We need the thickness of a film with (0001) faces that brings the minimum direct gap of SiO2 (P3_221) to 4.472 eV, within 0.007 eV. Runs are made with LAK in VASP 6.6.1. All geometries come from a prior relaxation with r2SCAN. Results can be obtained only for 5.5, 7.3, 9.1 and 10.9 Å.

Start at 9.1 Å. Result: 4.447 eV. The result falls short. A second setting is needed to see the slope. At 5.5 Å we get 4.339 eV.

The last step went the wrong way. Next is 10.9 Å, on the other side. It gives 4.474 eV. This falls within the tolerance, and the search is done.